# Tuning the lattice parameter a of Al2In3AsN4 (R3m) by share of N replaced by P

At which share of N replaced by P the lattice parameter a of Al2In3AsN4 (R3m) reaches 6.7421 Å, within 0.0700 Å, is determined below by a series of PBEsol calculations in VASP. The available runs are restricted to the settings 0, 50, 87.5 and 100 %.

The search starts at 87.5 %, where the result is 6.9240 Å.

This is above the target, and a single run does not show in which direction to move. A second run is therefore made at 50 %. It gives 6.5691 Å.

No available setting reproduces the target of 6.7421 Å within the tolerance. It lies between the results for the neighbouring settings 50 % and 87.5 %, of which 50 % is closer, with 6.5691 Å. Linear interpolation between the two gives about 68 %.